## Setting the volume per atom of GaAl3N4 (P3m1) by variation of biaxial strain in the (0001) plane

The aim is to find the biaxial strain in the (0001) plane that brings the volume per atom of GaAl3N4 (P3m1) to 11.260 Å³, within a tolerance of 0.040 Å³. The calculations are carried out with PW91 in SIESTA 5.4.2. Only the settings -1.5, 0, +1.5 and +3 % were available for the calculations.

At 0 %, the result was 10.994 Å³.

It is known that stretching a crystal usually gives it more volume. As the present value is too low, the search moved to +1.5 %, which gave 11.242 Å³. This result falls within the accepted tolerance around the target of 11.260 Å³. No further setting was tested.